Ru2SiGe (P4/mmm): strain normal to the plane against biaxial strain in the (110) plane

Question: at which biaxial strain in the (110) plane does the strain normal to the plane of Ru2SiGe (P4/mmm) reach -2.09 %, within 0.20 %? We answer this with PBEsol calculations in VASP. Only the settings -2, -1, +1 and +2 % are available for runs.

Run 1 is at -2 % and gives 1.97 %. The last result is too high. The relevant physics is that a crystal that is stretched in a plane usually gets thinner across it. +1 % lies on the side this suggests. Its result is -1.02 %.

A linear estimate from the last two points puts the target near +2.1 %. We run +2 %, the closest setting. It gives -2.01 %. The result falls within the tolerance. The search is done, with three runs in total.